Finding the biaxial strain in the (001) plane that gives In2Ag8AuSb (Amm2) a target volume per atom

Goal: a volume per atom of 19.70 Å³ (tolerance 0.02 Å³) for In2Ag8AuSb (Amm2), by adjusting the biaxial strain in the (001) plane. Method: MACE-MPA-0 in MACE 0.3.16. Only the settings -1.6, -0.8, 0, +0.8 and +1.6 % are open to me for calculations.

The first run, at 0 %, gave 19.58 Å³.
The last value was too low. Because stretching a crystal usually gives it more volume, I chose +0.8 % for the next run, and it gave 19.70 Å³.
The result lies within the tolerance of the target, so no further runs are needed.